Calculations with r2SCAN in VASP are used to search 11 films that contain manganese for one with a net spin moment per atom of 2.772 μB, within 0.070 μB. Only one candidate is calculated at a time. The calculations were performed on structures previously relaxed with PBEsol. The table below lists the density of states near the Fermi level of the candidates, taken from earlier calculations.

| candidate | crystal structure | film | DOS within 0.2 eV of the Fermi level (states/eV per atom) |
|---|---|---|---|
| MnB(001) | Pnma | 4.1 Å | 0.6 |
| MnAl(101) | P4/mmm | 10.7 Å | 0.5 |
| LiMnAs(100) | P4/nmm | 5.7 Å | 0.5 |
| MnFeCo(100) | I4mm | 5.6 Å | 0.7 |
| MnAl2FeGe2(100) | – | 8 Å, Fe at the surface | 0.5 |
| MnCu2Sn(001) | Cmcm | 6.5 Å | 0.4 |
| MnCo(001) | – | 8 Å, Mn at the surface | 0.9 |
| MnPdGe(10-10) | P-62m | 4.1 Å | 0.4 |
| MnAs(001) | Pnma | 11.9 Å | 0.5 |
| MnNi2Sn(110) | Heusler | 4.2 Å | 0.6 |
| HfMnAu(001) | – | 12 Å, Mn at the surface | 0.5 |

Among films that contain manganese, a higher density of states near the Fermi level has mostly been found to go with a larger net spin moment per atom. The choice of candidates is guided accordingly.

The first candidate is LiMnAs(100), and its net spin moment per atom is found to be 0.948 μB. A value below the target calls for a crystal with a higher density of states near the Fermi level. The choice falls on MnCo(001) (0.9 states/eV per atom), which yields 2.734 μB. The crystal sought has thus been found, after two runs.